**Search for a prescribed density among crystals that contain iodine**

Using the unnamed code with r2SCAN+rVV10, we screen 13 crystals that contain iodine one by one for a density of 5.98 g/cm³ within 0.06 g/cm³. For guidance, the mean atomic mass of each candidate is listed:

```json
[
  {"candidate": "In2IN", "structure": "P-6m2", "mean atomic mass (u)": 93},
  {"candidate": "Ca3PbI8", "structure": "P-3m1", "mean atomic mass (u)": 112},
  {"candidate": "Ge3I5Br", "structure": "P3m1", "mean atomic mass (u)": 104},
  {"candidate": "BiI", "structure": "P6_3/mmc", "mean atomic mass (u)": 168},
  {"candidate": "LaYI2O2", "structure": "Imma", "mean atomic mass (u)": 86},
  {"candidate": "Sn3I5Br", "structure": "P3m1", "mean atomic mass (u)": 119},
  {"candidate": "CdI2", "structure": "P3m1", "mean atomic mass (u)": 122},
  {"candidate": "CdPbI4", "structure": "R-3m", "mean atomic mass (u)": 138},
  {"candidate": "GeSnI2Br2", "structure": "P2/m", "mean atomic mass (u)": 101},
  {"candidate": "PbBiAsI2", "structure": "P-6m2", "mean atomic mass (u)": 149},
  {"candidate": "Pb3I5Br", "structure": "P3m1", "mean atomic mass (u)": 148},
  {"candidate": "ScPbPI2", "structure": "P-6m2", "mean atomic mass (u)": 107},
  {"candidate": "ZnHgI4", "structure": "P-4m2", "mean atomic mass (u)": 129}
]
```

For crystals that contain iodine, earlier results link a higher mean atomic mass mostly to a higher density. This guides the selection. The calculation begins with LaYI2O2 and yields 5.67 g/cm³. Since the value lies below the target, we turn to GeSnI2Br2, whose mean atomic mass is higher at 101 u. It gives 4.82 g/cm³. Against the rule of thumb, the value for GeSnI2Br2 moved away from the target. The mean atomic mass is therefore only a partial guide, and the search proceeds. Since the value lies below the target, we turn to PbBiAsI2, whose mean atomic mass is higher at 149 u. It gives 5.52 g/cm³. To raise the result, the next candidate has a higher mean atomic mass: BiI at 168 u, yielding 6.04 g/cm³. This is the crystal sought, found after four runs.